# The density of crystals that contain arsenic and the closest match to a target

Which of 12 crystals that contain arsenic has a density of 5.552 g/cm³, within 0.100 g/cm³? The density is calculated with PET-OMat-S+D3(BJ) in UPET, one candidate at a time.

The mean atomic mass of each candidate is already known:

| candidate | structure | mean atomic mass (u) |
|---|---|---|
| Al6GaAs6P | Imm2 | 50.9 |
| Ga3InAs4 | P-43m | 78.0 |
| GaIn2SbAs2 | Imm2 | 95.2 |
| Sb2As2Te5Se | Pm | 111.0 |
| ZnCdAsPS6 | P1 | 47.6 |
| Al4As3P | R3m | 45.5 |
| Bi4AsTe4Br | C2/m | 150.1 |
| AlIn2SbAs2 | P3m1 | 88.0 |
| InBAsN | Amm2 | 53.6 |
| CuAs2O4 | P4_2/mbc | 39.6 |
| In4SbAs2P | Aem2 | 95.2 |
| Al3Ga3As5P | P3m1 | 58.0 |

Earlier results for crystals that contain arsenic show that those with a higher mean atomic mass mostly have a higher density. This guides the choice among the candidates.

The calculation for CuAs2O4 comes first and yields 4.375 g/cm³.

Too low, so the search moves to a higher mean atomic mass. The choice is Ga3InAs4, with 78.0 u, which gives 5.318 g/cm³.

Drawing a straight line through the last two results gives a mean atomic mass of about 87.5 u. AlIn2SbAs2, with 88.0 u, lies nearest and yields 5.130 g/cm³.

The result for AlIn2SbAs2 moved away from the target, against the rule of thumb, so the mean atomic mass is not all that counts. To raise the result, a crystal with a higher mean atomic mass is taken: GaIn2SbAs2 (95.2 u). Its result is 5.530 g/cm³.

The result lies within the tolerance, so this crystal is the one sought. The search took four runs.